At which strain along [001] under uniaxial stress does MgAl (P2/m) reach a volume per atom of 19.88 Å³, to within 0.01 Å³? This is settled by MEAM calculations run in LAMMPS 22 Jul 2025. Of all possible settings, only -0.5, 0, +0.5 and +1 % can be used in a run.

First run at 0 %: 19.82 Å³. With the value too low and the fact that stretching a crystal usually gives it more volume, +0.5 % is the next setting to run. It yields 19.86 Å³. Still short of the target, though the direction was right. Next is +1 %, with 19.91 Å³. No setting meets the tolerance. +0.5 % and +1 % are neighbours and bracket 19.88 Å³, yet both miss. The nearer one is +0.5 %, with 19.86 Å³. Linear interpolation puts the target at roughly +0.70 %.